Using UPET 0.3.1 with PET-OMat-S, I looked for the biaxial strain in the (110) plane at which the in-plane stress of Hf4Co7Ge6 (Im-3m) came to 7.33 GPa, allowing a deviation of 0.80 GPa. Runs were possible at -2.4, -1.2, +1.2 and +2.4 % and at no other settings.

Starting at -1.2 %, I got -4.39 GPa. Since more stretching needs more tensile stress and the current value was too low, the next run went to +2.4 %. That run gave 7.59 GPa. With that run inside the tolerance, the search was complete after two runs.